The question is which share of Nb replaced by Hf gives Nb3B2 (P4/mbm) a lattice parameter a of 6.460 Å, allowing 0.010 Å. It is settled by HSE06 calculations in the unnamed plane-wave code. The data cover the settings 0, 16.7, 50, 83.3 and 100 % and no others.

The first run, at 50 %, gives 6.347 Å. The result falls short of the target. To find the direction, a second run follows at 83.3 % and yields 6.423 Å. On a straight line through the previous two results the target falls at about 100 %. Running at 100 %, the nearest setting, gives 6.459 Å. With that, the result lies within the tolerance, and the search stops after three runs.